### Matching a required shear modulus within crystals that contain niobium

The search covers 14 crystals that contain niobium, and ends when a candidate with a shear modulus of 150.3 GPa, within 4.0 GPa, is found. Each PET-OMAD-S calculation is done in UPET 0.3.1.

The candidates and their formation energy, taken from earlier calculations, are shown below.

```
candidate   structure  formation energy (eV/atom)
Ta5NbRu6         C2/m                     −0.2892
HfNbB2         Pmn2_1                     −0.8277
NbWSi4           C2/m                     −0.5102
TaNbN            P3m1                     −0.9675
Ta2NbC3        I4/mmm                     −0.6722
Ti2TaNbSi8       Amm2                     −0.5777
NbWSi2Ge2        Amm2                     −0.3354
NbSi3Ge2C2         Cm                      0.0477
NbVN2           P-62m                     −1.3285
Nb3CN2           Amm2                     −0.9407
NbW4           I4/mmm                     −0.0258
ZrNbSiGe         Pmm2                     −0.5046
TaNbSb4          P2/m                     −0.2607
TaNbW2         P4/mmm                     −0.0457
```

Candidates are picked using a trend seen in earlier results for crystals that contain niobium, where a higher formation energy mostly goes with a lower shear modulus.

Starting with NbWSi2Ge2, the result is 130.1 GPa. Too low, so NbWSi4 is chosen next for its lower formation energy of −0.5102 eV/atom. Its result is 137.3 GPa. A linear estimate from the last two results points to a formation energy of roughly −0.8258 eV/atom. The closest remaining candidate is HfNbB2, at −0.8277 eV/atom, which gives 156.1 GPa. A straight line through the last two results puts the target at a formation energy of about −0.7297 eV/atom. Of the candidates left, Ta2NbC3 comes nearest (−0.6722 eV/atom), and it gives 151.8 GPa. That matches the target of 150.3 GPa, and the search stops after four runs.